Among 14 crystals of space group R3m, we want one whose band gap is 2.248 eV, within 0.100 eV. The band gap is calculated for each candidate in turn, with HSEsol in VASP 6.6.1. The crystal structures had been relaxed beforehand with r2SCAN.

For reference, the known values of mean atomic mass are:

```
candidate,mean atomic mass (u)
AlGa2In2P5,55
Zn3AlInO6,39
ZnHgTeSe,118
KNbO3,36
In5SbAs4,100
InGaZnO4,45
AsP,53
Ge4PbTe2Se3,99
In2SbAs,107
Zn3Cd2Se2S3,68
Sc3AlInN5,35
BiSbSe3,114
BiAs,142
Tl3AsO3,105
```

Earlier results for crystals of space group R3m show that a higher mean atomic mass mostly goes with a smaller band gap. We use that to guide the choice. The first candidate is BiAs, and its band gap comes out at 0.000 eV. The result is below target, so a lower mean atomic mass is called for. Zn3Cd2Se2S3 has 68 u and comes out at 2.186 eV. That matches the target of 2.248 eV, and the search ends with this crystal.